Here the goal is a strain normal to the plane of 1.498 % for GaInTeSe (R3m), within 0.200 %, and the setting to vary is biaxial strain in the (0001) plane. All runs use PBE+D3(BJ) in GPAW 26.7.0. The available runs are at -3, -1.5, +1.5 and +3 %, and computing at any other setting was not possible.

First try: -1.5 %, which gives 1.045 %. Here the physics helps: a crystal that is stretched in a plane usually gets thinner across it. With the current value too low, the search moves to -3 %, giving 2.047 %. No setting hits the target. The target of 1.498 % lies between the results for -3 % and -1.5 %, two neighbouring settings, but neither is within tolerance. The closest is -1.5 % at 1.045 %, and a straight line between the two results reaches the target at about -2.2 %.